Among 12 crystals that contain sulfur, we want one whose bulk modulus comes to 57.20 GPa, within 2.00 GPa. Calculations run one candidate at a time with PET-OMAD-S in UPET 0.3.1.

Earlier calculations give the volume per atom of each candidate, listed below.

| candidate | volume per atom (Å³) |
|---|---|
| Cd8TeSe3S4 (P3m1) | 27.1 |
| LiBS2 (I-42d) | 14.5 |
| ZnHgS2 (P6_3mc) | 22.1 |
| LaPbS2 (P4/mmm) | 25.1 |
| Zn4TeSeS2 (R3m) | 22.1 |
| InTlS2 (I4/mcm) | 24.8 |
| HgSnTeS (Pmm2) | 27.1 |
| MgCdS2 (R3m) | 23.6 |
| Ca2MgS3 (P-3m1) | 20.6 |
| CuGePS (R3m) | 18.4 |
| WS2O (P4/mmm) | 20.6 |
| Ta2SbPS2 (Cm) | 18.6 |

Past results for crystals that contain sulfur point the way: a larger volume per atom has mostly come with a lower bulk modulus, and the choice follows from that. The first candidate is CuGePS, and its bulk modulus comes out as 84.66 GPa. Being too high, this points towards a larger volume per atom. The candidate ZnHgS2, with a volume per atom of 22.1 Å³, gives 65.32 GPa. Drawing a straight line through the last two points, the target should sit at a volume per atom near 23.7 Å³. The closest remaining candidate is MgCdS2 at 23.6 Å³, which gives 57.89 GPa. That matches the target of 57.20 GPa, and the search ends after three runs.